# Solving for biaxial strain in the (0001) plane: the in-plane stress of Al2O3 (R-3c)

Which biaxial strain in the (0001) plane yields an in-plane stress of -5.2 GPa (within 1.0 GPa) for Al2O3 (R-3c)? We answer with rigid-ion Morse calculations in LAMMPS. Runs are possible at -1.6, -0.8, +0.8 and +1.6 %, and at no other setting.

We begin with +1.6 %. The result is 9.0 GPa. We know that more stretching needs more tensile stress. With the current value too high, this points to -0.8 %, which yields -4.9 GPa. The result meets the target -5.2 GPa within the tolerance, and we stop here after two runs.